Screening crystals that contain scandium for a target Debye temperature

Among 12 crystals that contain scandium, we look for a Debye temperature of 840.5 K. Anything within 10.0 K will do. The Debye temperature comes from PET-MAD-S 1.6+D3(BJ) calculations in UPET 0.3.1, done for one candidate after another.

Earlier calculations give the volume per atom of each candidate. They are listed below.

```
candidate   structure  volume per atom (Å³)
Sc5AlN6          C2/m                 10.66
ScN          P6_3/mmc                 13.16
YSc5N6           C2/m                 11.68
YScInN3          Imm2                 12.75
YSc4AlN6           Pm                 11.33
Y2Sc5N7          C2/m                 12.11
Sc4GaN5        I4/mmm                 10.82
Sc5InN6          C2/m                 11.36
Sc3AlIn2N6         Cm                 11.09
YSc4N5           I4/m                 11.83
Sc5GaN6          C2/m                 10.87
ScGaInN3         P3m1                 10.92
```

We can use a trend seen in crystals that contain scandium. Those with a larger volume per atom mostly have a lower Debye temperature. Candidate one is YSc4N5, with a result of 827.4 K. Since the value is too low, a crystal with a smaller volume per atom is chosen next. This is YSc5N6, with 11.68 Å³, and it gives 843.2 K. Target met. The result for YSc5N6 is 843.2 K. The search took two runs in all.